The ionisation energy of films with (010) faces: looking for a match

Which of 11 films with (010) faces has an ionisation energy of 5.113 eV, within 0.060 eV? We calculate the ionisation energy with optB86b-vdW in VASP, one candidate at a time. The crystal structures had been relaxed beforehand with PBEsol. From earlier calculations, we already know the band gap of each candidate. The table below lists these values.

| candidate | crystal structure | film | band gap (eV) |
|---|---|---|---|
| Ge2TeS(010) | Cm | 11.9 Å | 0.7 |
| BaCSNCl(010) | P2_1/m | 6.9 Å | 3.7 |
| MgZnO2(010) | Pmc2_1 | 5.6 Å | 2.0 |
| CsHClF(010) | Ima2 | 10.3 Å | 4.8 |
| Mg2SnS3(010) | Immm | 11.0 Å | 1.8 |
| Ga2Se3(010) | Cc | 17.5 Å | 1.2 |
| CsPbBr3(010) | Pnma | 9.1 Å | 3.2 |
| Ga3InN4(010) | Cm | 4.9 Å | 0.8 |
| Ge2SiN4(010) | P2_1/m | 7.6 Å | 0.9 |
| GeSnTe2(010) | Cm | 8.6 Å | 0.4 |
| SiGe3(010) | Imm2 | 19.6 Å, H-capped | 0.2 |

For films with (010) faces, earlier results point to a simple trend: the band gap and the ionisation energy tend to rise together, so a larger band gap mostly means a higher ionisation energy. That trend guides our choice. The search opens with SiGe3(010), whose calculated ionisation energy is 4.364 eV. That is too low, so next we take a crystal with a larger band gap: Mg2SnS3(010), whose band gap is 1.8 eV. It gives 4.601 eV. The value lies below the target, so we turn to CsPbBr3(010), whose band gap of 3.2 eV is larger. It comes out at 6.009 eV. Joining the last two results with a straight line points to a band gap of about 2.3 eV. Among the remaining crystals, MgZnO2(010) is closest with 2.0 eV. It yields 5.572 eV. So the search ends without a match. Going by the results so far and the rule that guided the search, the crystal we want should have a band gap between 1.8 eV and 2.0 eV, but none of the untried candidates falls in that range. The closest result was that of MgZnO2(010), at 5.572 eV.